Finding the pressure that gives La2O3 (P-3m1) a target lattice parameter c

At which pressure does the lattice parameter c of La2O3 (P-3m1) come to 5.868 Å, within 0.010 Å? Calculations with r2SCAN in VASP 6.6.1 answer the question. For this question, the data set offers runs at 0, 2, 4, 6 and 8 GPa and nowhere else.

At 0 GPa, the first calculation yields 6.119 Å. So far the result is too high. Because pressure usually shortens the lattice parameters, the next run uses 2 GPa and obtains 6.056 Å. The last two runs, joined by a straight line, point to about 8.0 GPa. The closest available setting, 8 GPa, gives 5.868 Å. The target, 5.868 Å, is reached within the tolerance, and the search stops.